## Finding the strain along [001] under uniaxial stress that gives PtSnP2Se6 (C2) a desired uniaxial stress

At which strain along [001] under uniaxial stress does the uniaxial stress of PtSnP2Se6 (C2) come to −0.131 GPa, within 0.030 GPa? We settle this by calculations with rev-vdW-DF2 in VASP. Calculations are available only at the following settings: -1, -0.5, +0.5 and +1 %.

Starting at +0.5 %, the result is 0.124 GPa. With the result too high, we can rely on a simple physical fact: more stretching needs more tensile stress. The setting that this suggests next is −1 %, and it gives −0.286 GPa. Following a straight line through the previous two results leads to about −0.43 %, so the next run is at −0.5 %. It gives −0.138 GPa. With that, the target is met within the tolerance, and the search ends.